At which share of Se replaced by S does the mean nearest-neighbour distance of Cd2TeSe (P3m1) reach 2.651 Å, within 0.004 Å? Calculations with PBEsol in VASP answer this. Only the values 0, 25, 50, 75 and 100 % can be sampled in the calculations.

The starting point is 50 %. It gives 2.628 Å. Too low so far. To find the direction, a second run is made at 100 %, giving 2.600 Å.

A straight line through the last two runs reaches the target at about 9 %. The nearest available setting is 0 %, which gives 2.683 Å. Since the target falls between the values at 0 % and 50 %, the next run is at 25 %. It gives 2.649 Å. The value is within the tolerance. No further runs are needed. The search took four runs.